Searching crystals with the rock-salt structure for a target lattice parameter a

Among 12 crystals with the rock-salt structure, we seek one whose lattice parameter a is 5.35 Å, within 0.07 Å. Calculations with PET-OMat-S in UPET 0.3.1 check the candidates one at a time. The table below gives the mean atomic mass of each candidate, which is known in advance.

| candidate | mean atomic mass (u) |
|---|---|
| CsF | 75.95 |
| GaAs | 72.32 |
| HfP | 104.73 |
| NiO | 37.35 |
| HgO | 108.29 |
| CdSe | 95.69 |
| FeTe | 91.72 |
| NbC | 52.46 |
| ErSb | 144.51 |
| LuN | 94.49 |
| HoSe | 121.95 |
| GeC | 42.32 |

Earlier results give a useful hint, at least for crystals with the rock-salt structure. The mean atomic masses and lattice parameters a mostly move together. So a candidate with a higher mean atomic mass likely has a larger lattice parameter a. NiO comes first. It gives 4.23 Å. The result is below the target. We turn to a crystal with a higher mean atomic mass: FeTe, at 91.72 u. Its result is 5.44 Å. That is too high. So the next crystal should have a lower mean atomic mass. We pick CsF, with 75.95 u. It gives 6.12 Å. CsF breaks the rule of thumb. Its result is further from the target. Other things besides the mean atomic mass matter. The search continues. To bring the value down, we need a lower mean atomic mass. GeC has 42.32 u and gives 4.38 Å. A straight line through the last two results puts the target at a mean atomic mass of about 61.07 u. Of the crystals left, NbC comes closest, at 52.46 u. It gives 4.50 Å. Too low. GaAs has a higher mean atomic mass, namely 72.32 u, so it comes next. It gives 5.39 Å. So the search has found its crystal. It took six runs.